Screening of crystals that contain cadmium by maximum zone-centre phonon frequency without LO shift

The question addressed was which of 13 crystals that contain cadmium would have a maximum zone-centre phonon frequency without LO shift of 585 cm⁻¹ with a tolerance of 20 cm⁻¹. Calculations with PBEsol in SIESTA were performed on one candidate at a time. Previously calculated values of the bulk modulus for the candidates were as follows.

| candidate | bulk modulus (GPa) |
|---|---|
| CdWN2 (P6_3/mmc) | 212.93 |
| Sr5AlCd4 (P4/mmm) | 35.14 |
| Cd2TeS (P3m1) | 49.28 |
| MgCd3Se2S2 (Cmm2) | 54.72 |
| ZnGa4CdO8 (F-43m) | 178.70 |
| CdPdO2 (Pmna) | 140.05 |
| MgCdAg2 (Heusler) | 89.54 |
| ZnCdCl4 (I-4) | 8.57 |
| Mg2CdCu (Heusler) | 67.27 |
| ScCdPS (R3m) | 68.24 |
| CdCoF4 (Cmmm) | 97.73 |
| Zn2Cd3TeS4 (I-4m2) | 63.54 |
| CdO (wurtzite) | 101.01 |

In earlier results for crystals that contain cadmium, crystals whose bulk modulus was higher mostly also had a higher maximum zone-centre phonon frequency without LO shift. Candidates were chosen with this in mind. For Cd2TeS, the first candidate, the calculated maximum zone-centre phonon frequency without LO shift was 265 cm⁻¹. As the value fell short of the target, the next candidate was CdPdO2, whose bulk modulus was higher at 140.05 GPa. The result was 597 cm⁻¹. The value agreed with the target of 585 cm⁻¹, so this crystal was taken as the one sought.